**Adjusting share of F replaced by Cl to reach a chosen density in BiF3 (ReO3 type)**

Task: set the share of F replaced by Cl so that the density of BiF3 (ReO3 type) is 4.5 g/cm³, within 0.1 g/cm³. Method: PBE. Program: CP2K. Calculations can be done at 0, 33.3, 66.7, 83.3 and 100 % and at no other setting.

Start at 33.3 %. The run gives 4.1 g/cm³. Too low. With one run, the way to go is unclear. The second run, at 83.3 %, gives 3.4 g/cm³. A straight line through the last two runs reaches the target at about 5 %. The nearest available setting is 0 %. It gives 4.5 g/cm³. This lies within the tolerance. The search is complete after three runs.

The runs are collected in the table below. The order is that of execution.

| share replaced (%) | density (g/cm³) |
|---|---|
| 33.3 | 4.1 |
| 83.3 | 3.4 |
| 0 | 4.5 |